## The band gap of crystals of two elements: a screening

Among 10 crystals of two elements, we look for one that reaches a band gap of 1.82 eV, within 0.20 eV, calculating each candidate with HSEsol in VASP. The crystal structures come from an earlier relaxation with PBE.

The known mean atomic mass of all candidates appears in the following table.

| candidate | mean atomic mass (u) |
|---|---|
| EuO (rock salt) | 83.98 |
| Bi4Te3 (R-3m) | 174.10 |
| TiS2 (Fd-3m) | 37.33 |
| YF3 (ReO3 type) | 36.48 |
| ZnTe (zinc blende) | 96.49 |
| TiGe (zinc blende) | 60.25 |
| HfO2 (I4_1/amd) | 70.16 |
| TiO2 (P2_1/c) | 26.62 |
| TiTe (NiAs type) | 87.73 |
| CrTe (NiAs type) | 89.80 |

Earlier results for crystals of two elements show that those with a higher mean atomic mass mostly have a smaller band gap, and this guides the choice of the next candidate.

A first calculation for HfO2 yields 5.95 eV. The result lies above the target. We therefore turn to ZnTe, whose mean atomic mass of 96.49 u is higher, and obtain 1.88 eV. This value meets the target of 1.82 eV, so the search has found its crystal.